### Matching a chosen substitution energy within germanium-doped crystals

The search covers 10 germanium-doped crystals, looking for a substitution energy of 4.0 eV give or take 0.1 eV. Each candidate is calculated in turn, with PBE in VASP.

The change in volume per atom of every candidate is already known from earlier calculations. The values are these.

```
candidate   crystal structure                                                               defect  change in volume (%)
AlCo                   P4/mmm  Ge-doped, −0.5% biaxial strain in the (001) plane, cell of 32 atoms                  0.38
Mg2CuAgAs2              P-4m2                                           Ge-doped, cell of 24 atoms                 −0.01
AlGaO3                    R32                                           Ge-doped, cell of 40 atoms                  2.20
CoNi3Si8                Pm-3m                                           Ge-doped, cell of 24 atoms                  1.16
GaIn2P3                  P3m1                                           Ge-doped, cell of 24 atoms                 −0.72
Ca3Ag3BiP2                P-6                                           Ge-doped, cell of 27 atoms                  1.01
SnF2                 P4_12_12                                           Ge-doped, cell of 24 atoms                 −0.90
Al3Ag                    C2/m                                           Ge-doped, cell of 36 atoms                  0.23
Al2GaN3                    Cm                                           Ge-doped, cell of 36 atoms                  1.10
YAl4GaN6                   Cm                                           Ge-doped, cell of 24 atoms                  2.23
```

In earlier results for germanium-doped crystals, the substitution energy was mostly higher where the change in volume per atom was larger. This rule, limited to germanium-doped crystals, informs the selection.

The first candidate is Ge-doped Ca3Ag3BiP2, with a substitution energy of 1.2 eV. Below the target, so the search moves to a larger change in volume per atom. Ge-doped YAl4GaN6, with 2.23 %, gives 4.0 eV. Having found the crystal that meets the target, the search stops after two runs.